Which of 14 crystals that contain magnesium has a band gap of 3.04 eV, to within 0.10 eV? To answer this, candidates are calculated one after another with SCAN in GPAW. Structural relaxation was carried out beforehand with a different method, PBE. Known values of the mean atomic mass are listed for each candidate in the table below.

<table>
<tr><th>candidate</th><th>mean atomic mass (u)</th></tr>
<tr><td>BaMg2P2 (P-3m1)</td><td>49.58</td></tr>
<tr><td>LuMg (CsCl type)</td><td>99.64</td></tr>
<tr><td>MgZn2CdSe4 (P-42m)</td><td>72.92</td></tr>
<tr><td>MgZnSe2 (R3m)</td><td>61.91</td></tr>
<tr><td>MgAg3 (Cu3Au type)</td><td>86.98</td></tr>
<tr><td>MgCdSeS (P3m1)</td><td>61.94</td></tr>
<tr><td>MgZnO2 (R-3m)</td><td>30.42</td></tr>
<tr><td>MgZn2CdO4 (Cm)</td><td>41.43</td></tr>
<tr><td>SrMg2P2 (P-3m1)</td><td>39.64</td></tr>
<tr><td>Mg2PbSe3 (P-3m1)</td><td>82.12</td></tr>
<tr><td>MgGeO3 (R32)</td><td>28.99</td></tr>
<tr><td>MgZnSeS (R3m)</td><td>50.18</td></tr>
<tr><td>BaCaMg2Zn2 (Amm2)</td><td>59.46</td></tr>
<tr><td>MgPbSeS (R3m)</td><td>85.63</td></tr>
</table>

Among crystals that contain magnesium, a higher mean atomic mass has in earlier results mostly gone with a smaller band gap, and the selection is guided accordingly.

The first candidate is MgPbSeS, with a calculated band gap of 1.09 eV. Since the result is too low, the search moves to a lower mean atomic mass. The candidate MgZn2CdO4, whose mean atomic mass is 41.43 u, gives 1.15 eV. The value is below the target. A lower mean atomic mass is therefore sought, and MgGeO3 (28.99 u) is calculated next, giving 3.25 eV. The last two results, joined by a straight line, point to a mean atomic mass of about 30.23 u. Calculation for the nearest remaining candidate, MgZnO2 with 30.42 u, returns 3.05 eV. The search among the crystals is therefore complete, with this crystal meeting the target of 3.04 eV.